To find the strain along [001] under uniaxial stress at which HgCdTe2 (P4/mmm) attains a density of 8.91 g/cm³, within 0.01 g/cm³, we performed a series of LDA calculations with VASP 6.6.1. Since runs are possible only at -0.75, 0, +0.75 and +1.5 %, the answer is restricted to these values.

At 0 %, the initial run gives 8.95 g/cm³. It is known that stretching a crystal usually lowers its density. As the current result was too high, this pointed to +0.75 % as the next setting, and the run there gave 8.91 g/cm³. This value lies within the tolerance, so the search was complete after two runs.